**Finding a minimum direct gap match among films that contain titanium**

This search looks for a crystal among 16 films that contain titanium whose minimum direct gap comes to 3.6 eV, to within 0.1 eV. Each is calculated in turn with r2SCAN in VASP.

For each candidate, mean nearest-neighbour distance is already known from earlier calculations:

```
candidate       crystal structure    film  mean nearest-neighbour distance (Å)
SrCaTi2O6(100)              I-42m   8.1 Å                               1.9903
ZrHfTi2O8(010)               Imm2  10.1 Å                               1.9178
CaTiO3(001)                  Pnma  10.7 Å                               1.9590
Zr2HfTiO8(010)               Cmmm  10.3 Å                               1.9882
Ti2N2O(010)                    Cc   7.7 Å                               1.8784
HfTiS4(010)                  Cmmm   8.4 Å                               2.3594
LaTi2TaO8(100)              I-4m2  10.6 Å                               1.8701
TiGeO4(100)               P-42_1m   4.6 Å                               1.8138
TiSi3C4(11-20)               P3m1   7.8 Å                               1.8488
TiRuTe(110)          half-Heusler   8.6 Å                               2.5130
Sr2TiSnO6(100)               I4/m  11.2 Å                               2.0521
TiRhAs(110)          half-Heusler   8.2 Å                               2.4595
TiCoSb(110)          half-Heusler   8.3 Å                               2.4041
TiSnS4(110)                  Imma   7.5 Å                               2.3887
MgTiO3(001)                  C2/m  12.7 Å                               1.9032
TiO2(100)                  rutile   4.6 Å                               1.8217
```

For films that contain titanium, a larger mean nearest-neighbour distance has mostly gone with a smaller minimum direct gap in earlier results. That trend steers the selection.

1. TiSnS4(110) is run first and gives 0.9 eV.
2. The result is below target, so TiSi3C4(11-20), with a smaller mean nearest-neighbour distance of 1.8488 Å, is next. It gives 1.0 eV.
3. Result too low. Next candidate TiGeO4(100), mean nearest-neighbour distance 1.8138 Å, smaller than before. Result 3.6 eV.

TiGeO4(100) gives 3.6 eV. Target met after three runs.